We sought the biaxial strain in the (001) plane at which Ni2Pd2SiGe3 (Pm) had a mean nearest-neighbour distance of 2.395 Å, within 0.001 Å, and answered the question with MACE-MPA-0 in MACE 0.3.16. Calculations could be performed at -2, -1, 0, +1 and +2 %, and at these settings alone.

The value obtained in the first run, at 0 %, was 2.400 Å. The current result was too high. As stretching a crystal usually moves its atoms apart, the setting was moved to −2 %, where the value came out at 2.390 Å. A linear estimate from the last two runs placed the target near −1.0 %. The run was made at the nearest available setting, −1 %, and gave 2.395 Å. This lay within the tolerance of the target, and the search ended there after three runs.